### Finding a crystal of the required mean nearest-neighbour distance among crystals of three elements

This search goes through 12 crystals of three elements one at a time, calculating the mean nearest-neighbour distance with PBEsol in VASP 6.6.1, until one reaches 2.4926 Å within 0.0200 Å.

The mean atomic mass is available for all the candidates, as follows.

```
candidate  structure  mean atomic mass (u)
NbVSe5          P2/m                    77
TiNbGe          P3m1                    71
ZrSiO         P4/nmm                    45
LiNbS3           R-3                    39
Zr2TeC      P6_3/mmc                    81
InAu4Sn           C2                   170
Ge2Sn9C         P3m1                   102
CoNi6Pd         Pmm2                    65
InCuPb2       P4/mmm                   148
MnFeP2        Pmn2_1                    43
TaCu6W         P-6m2                    93
Fe6SiSn2       P-62m                    67
```

Among crystals of three elements, a higher mean atomic mass has mostly gone with a larger mean nearest-neighbour distance in earlier results. The search uses this as a guide.

Starting with Fe6SiSn2: 2.3887 Å.

Since that is too low, Zr2TeC is run next for its higher mean atomic mass (81 u). It gives 2.4930 Å.

This is the crystal we were looking for, so the search stops here.